Calculations with LDA in SIESTA determine at which strain along [0001] under uniaxial stress the uniaxial stress of Ga2O3 (R-3c) comes to -2.9 GPa within 0.6 GPa. The available settings are limited to -2, -1, +1 and +2 %.

The first run, at -2 %, gives -5.8 GPa. The current value is too low. Since more stretching needs more tensile stress, the next run uses -1 % and gives -2.9 GPa. The search therefore ends after two runs, since the result falls within the tolerance.